The question for Al3AsP2 (P-3m1) is which biaxial strain in the (0001) plane puts its density at 3.56 g/cm³, allowing 0.01 g/cm³ either way. We find out with r2SCAN calculations in VASP 6.6.1. The settings available for the runs were 0, +1, +2 and +3 %, and no others.

Our first run is at +2 %, and it comes out at 3.51 g/cm³. The value so far is too low. Since stretching a crystal usually lowers its density, the next setting should lie on the side that corrects this, so we try 0 %, which gives 3.60 g/cm³.

Going by a straight line through the last two runs, the target lies at about +0.9 %. So the next run is at +1 %, the nearest possible setting, which gives 3.56 g/cm³. That is close enough to the target of 3.56 g/cm³, and the search stops after three runs.